Which strain along [0001] under uniaxial stress gives LuCrFeO4 (R3m) a density of 6.38 g/cm³, to within 0.01 g/cm³? This is determined by calculations with CHGNet 0.3.0 in the chgnet package. The available settings are 0, +1.2, +2.4 and +3.6 %, and runs at any other setting are not possible.

The search begins at 0 %, which gives 6.49 g/cm³. The result so far is too high, and stretching a crystal usually lowers its density. This points to +2.4 %. Result: 6.41 g/cm³.

From the last two runs, a linear estimate gives roughly +3.3 %. The closest setting that can be used is +3.6 %. It yields 6.38 g/cm³. This matches the target within tolerance. Three runs in total.